### On the pressure required for a chosen mean nearest-neighbour distance in Ru (hcp)

The aim is to find the pressure at which Ru (hcp) has a mean nearest-neighbour distance of 2.6392 Å, to within 0.0008 Å. Each run uses EAM in LAMMPS 22 Jul 2025. Only the settings 0, 4, 8, 12 and 16 GPa can be computed.

A first calculation at 0 GPa yields 2.6522 Å.
The current result is too high, and pressure usually brings the atoms closer together. This points to 8 GPa as the next setting. The run there gives 2.6418 Å.
The direction was right and the step too short. At 12 GPa, further on, the value is 2.6391 Å.
With the target at 2.6392 Å, the result falls within the tolerance. The search therefore stops.
Interpolation between the runs gives about 11.85 GPa for a value of exactly 2.6392 Å.